Target: a band gap of 1.56 eV for ZnCd3Se2S2 (Cm), within 0.04 eV, to be reached by adjusting the thickness of a film with (010) faces. Runs use LDA in CP2K 2026.2. These calculations use structures previously relaxed with PBE. We can run at 4.2, 6.3, 8.4 and 10.4 Å, nothing in between.

A first calculation at 10.4 Å yields 1.30 eV.

Result too low at the extreme setting used first. Only one side is left to try, starting with 8.4 Å: 1.46 eV.

Not far enough yet. The next run, further along at 6.3 Å, gives 1.56 eV.

The search ends with this run, as the result lies within the tolerance.